**Finding a target formation energy among crystals that contain titanium**

Among 13 crystals that contain titanium, we looked for one with a formation energy of -0.912 eV/atom, within 0.100 eV/atom. The formation energy was calculated with PBEsol in VASP 6.6.1, candidate by candidate.

The mean nearest-neighbour distance of every candidate was already known from earlier calculations. Here they are.

| candidate | mean nearest-neighbour distance (Å) |
|---|---|
| MgTi2 (P6_3/mmc) | 2.742 |
| HfTiNbN3 (Imm2) | 2.156 |
| Ti4Ni4Si3Ge (Pm) | 2.386 |
| Ti2MnAl2FeNi2 (P-4m2) | 2.510 |
| HfTiVWO8 (Pm) | 1.873 |
| Ti6InSn (Pm-3) | 2.660 |
| Sr3TiNb2O9 (P-3m1) | 2.145 |
| Ti3Ta2CuRh4 (P4mm) | 2.675 |
| TiW2 (I4/mmm) | 2.699 |
| Ba2CaTi4PbO12 (I4mm) | 2.063 |
| TiPt4Mo (F-43m) | 2.712 |
| Ti2Ru3W (P4/mmm) | 2.621 |
| ZrTiGe2O6 (Fm-3m) | 2.108 |

For crystals that contain titanium, earlier data linked mean nearest-neighbour distance and formation energy. A larger mean nearest-neighbour distance mostly came with a higher formation energy. That guided which candidate we tried.

We started with TiW2. It gave -0.060 eV/atom. The result was above the target. We chose Ti4Ni4Si3Ge, whose mean nearest-neighbour distance was smaller at 2.386 Å. It gave -0.872 eV/atom. The crystal matched the target. We stopped here.